The question: at which pressure does the lattice parameter b of Zr2HfO6 (Immm) reach 5.0292 Å, within 0.0020 Å? We answer it with PBEsol calculations in VASP. Runs are possible only at 0, 1.5, 3 and 4.5 GPa.

Starting at 0 GPa gives 5.0517 Å. The current result is too high. We know that pressure usually shortens the lattice parameters. So we move to 1.5 GPa. The result there is 5.0423 Å. A straight line through the last two runs reaches the target at about 3.6 GPa. The nearest available setting is 3 GPa. It gives 5.0329 Å. Not far enough yet. The next run goes on to 4.5 GPa. It gives 5.0237 Å. The search ends without a match. The target of 5.0292 Å falls between the results for 3 GPa and 4.5 GPa. These are neighbouring settings, but both miss the tolerance. We report 3 GPa, which gives 5.0329 Å. Linear interpolation puts the target near 3.6 GPa.